Searching among crystals of two elements for a chosen volume per atom

We want to find, among 10 crystals of two elements, one whose volume per atom is 28.12 Å³ to within 0.90 Å³. Each candidate is calculated in turn with PBE in the unnamed code.

Below we list the mean atomic mass of all candidates, which is already known.

```
candidate	mean atomic mass (u)
TlSe2 (P6/mmm)	120.77
NaSe3 (I4/mmm)	64.98
BN2 (Pnnm)	12.94
Be8H (P-42m)	8.12
ZrB2 (R-3m)	37.61
PtC (wurtzite)	103.55
Ga2As (P-6m2)	71.46
Ti3H2 (I4/mmm)	29.12
Sb2As (Pnnm)	106.15
CoH4 (R-3m)	12.59
```

Since earlier results for crystals of two elements show that a higher mean atomic mass mostly goes with a larger volume per atom, this trend serves as a guide in the search. For CoH4, the first candidate, the result is 5.56 Å³. This is too low, so we turn to a crystal with a higher mean atomic mass: Sb2As, with 106.15 u. It gives 28.31 Å³. This is the crystal that was sought, so the search ends here.